### Searching crystals of space group P31m for a target band gap

Among 10 crystals of space group P31m, we searched for one with a band gap of 2.9 eV, within 0.1 eV, calculating the band gap with PBEsol+D3(BJ) in GPAW 26.7.0 for one candidate at a time. The crystal structures had been relaxed with PBEsol before these calculations. The mean atomic mass, already known for every candidate, is listed in the following table.

\begin{tabular}{lr}
\hline
candidate & mean atomic mass (u) \\
\hline
Al3GaB2N6 & 21.36 \\
MgCd5O6 & 56.86 \\
Al3GaB2P6 & 29.84 \\
Mg3Zn2CdSe3S3 & 54.10 \\
ZnCd5O6 & 60.29 \\
ZnBe3Cd2Te3Se3 & 78.08 \\
Mg5ZnO6 & 23.57 \\
Al3GaB2Sb6 & 75.24 \\
Cd5CuO6 & 60.13 \\
Al3GaB2As6 & 51.82 \\
\hline
\end{tabular}

Earlier results for crystals of space group P31m showed that those with a higher mean atomic mass mostly had a smaller band gap. This trend guided the choice of candidates.

The first candidate was Al3GaB2P6, with a calculated band gap of 0.8 eV.

To raise the result, we selected Al3GaB2N6, whose mean atomic mass of 21.36 u was lower, and obtained 3.9 eV.

A linear estimate based on the last two results gave a mean atomic mass of about 24.10 u. The candidate Mg5ZnO6, with 23.57 u, was closest and resulted in 2.9 eV.

The result met the target of 2.9 eV within the tolerance, and this crystal was taken as the one sought.